This search looks for the biaxial strain in the (0001) plane that gives AlGaInP3 (P3m1) a minimum direct gap of 1.32 eV, allowing 0.02 eV. All runs are done in the unnamed code with r2SCAN. Only the settings 0, +1, +2 and +3 % are accessible to the calculations.

Starting point: 0 %, with a result of 1.51 eV. The first run used the outermost setting and gave a value that is too high. Only settings on one side remain, so the next run uses +2 %. It gives 1.32 eV. The value is within the tolerance. The search ends.